### Screening crystals of space group Cm for a target minimum direct gap

The candidates are 12 crystals of space group Cm. The goal is a minimum direct gap of 1.703 eV, within 0.060 eV. Each candidate is calculated separately with r2SCAN+D4 in the unnamed code.

The search uses the known mean atomic mass of each candidate, given below.

| candidate | mean atomic mass (u) |
|---|---|
| Ba4Cu2S3O3 | 68.38 |
| AlGa3As2P2 | 55.99 |
| Al4SbAs3 | 56.81 |
| In6Te2Se3S | 101.09 |
| ZnBe3TeSe2S | 51.25 |
| Ba4Cu2Se3O3 | 80.11 |
| AlGaIn2P4 | 56.28 |
| Al5Ga3As4P4 | 47.98 |
| Al2InSb2As | 81.20 |
| Ga4SbAs3 | 78.18 |
| Al2InAsP2 | 50.94 |
| AlGaAsP | 50.65 |

Earlier results cover crystals of space group Cm. They show that a higher mean atomic mass mostly comes with a smaller minimum direct gap. The workflow uses this to pick candidates.

The first calculation is for Al4SbAs3. The minimum direct gap is 1.558 eV. This result is too low. The next candidate therefore has a lower mean atomic mass. It is ZnBe3TeSe2S, with a mean atomic mass of 51.25 u. Its result is 2.152 eV. The last two results define a straight line in mean atomic mass. This line meets the target near 55.45 u. AlGa3As2P2 is nearest to that, at 55.99 u, and gives 1.733 eV. Its result matches the target of 1.703 eV within the tolerance. This crystal is the one sought.